Among 12 films that contain indium, one is wanted with a surface energy of 0.54 J/m², give or take 0.05 J/m². The surface energy comes from MACE-MPA-0 calculations in MACE, run for one candidate at a time. For each candidate, the mean nearest-neighbour distance is known from earlier calculations:

<table>
<tr><th>candidate</th><th>crystal structure</th><th>film</th><th>mean nearest-neighbour distance (Å)</th></tr>
<tr><td>Al4InSbAs4(010)</td><td>Imm2</td><td>8.2 Å</td><td>2.50</td></tr>
<tr><td>Ga3InP4(010)</td><td>Cm</td><td>7.8 Å</td><td>2.37</td></tr>
<tr><td>AlIn2Sb3(100)</td><td>I-4m2</td><td>4.6 Å</td><td>2.75</td></tr>
<tr><td>GaInSbN(11-20)</td><td>P3m1</td><td>7.8 Å</td><td>2.16</td></tr>
<tr><td>In2CO(11-20)</td><td>P3m1</td><td>5.6 Å</td><td>2.14</td></tr>
<tr><td>Y2ScInN4(010)</td><td>Cm</td><td>6.8 Å</td><td>2.16</td></tr>
<tr><td>In2S3(11-20)</td><td>R-3c</td><td>13.1 Å</td><td>2.55</td></tr>
<tr><td>Sc2InN3(001)</td><td>Immm</td><td>9.6 Å</td><td>2.15</td></tr>
<tr><td>InSb(10-10)</td><td>wurtzite</td><td>16.1 Å</td><td>2.84</td></tr>
<tr><td>In2CuAgS4(100)</td><td>I-4</td><td>5.6 Å</td><td>2.33</td></tr>
<tr><td>GaIn2Sb3(010)</td><td>Imm2</td><td>6.9 Å</td><td>2.75</td></tr>
<tr><td>Sc2GaInN4(110)</td><td>P4/mmm</td><td>6.7 Å</td><td>2.15</td></tr>
</table>

In earlier results for films that contain indium, the ones with a larger mean nearest-neighbour distance mostly had a lower surface energy. This serves as a guide for the search.

A first calculation for In2CO(11-20) yields a surface energy of 0.92 J/m². Since the result is above the target, a crystal with a larger mean nearest-neighbour distance comes next. Ga3InP4(010), at 2.37 Å, gives 0.63 J/m². A linear estimate from the last two results points to a mean nearest-neighbour distance of about 2.44 Å. Al4InSbAs4(010), at 2.50 Å, is the nearest of those left, and its result is 0.54 J/m². So this is the crystal in question, and the search stops after three runs.